## Tuning the minimum optical phonon frequency of TiFe2Sn (Heusler) by biaxial strain in the (001) plane

To find the biaxial strain in the (001) plane at which TiFe2Sn (Heusler) had a minimum optical phonon frequency of 232 cm⁻¹, within 1 cm⁻¹, a series of PBEsol calculations was run in GPAW 26.7.0. Only the settings -2.4, -1.6, -0.8 and 0 % were available for the runs.

The search began at 0 %, which gave 236 cm⁻¹.
Since the first run was at the limit of the range and gave too high a value, every remaining candidate lay on one side of it. The following run used -1.6 % and returned 228 cm⁻¹.
A straight line through the last two runs reached the target at about -0.80 %. The nearest available setting was -0.8 %, which gave 232 cm⁻¹.
The search was therefore finished, having reached 232 cm⁻¹ within the tolerance.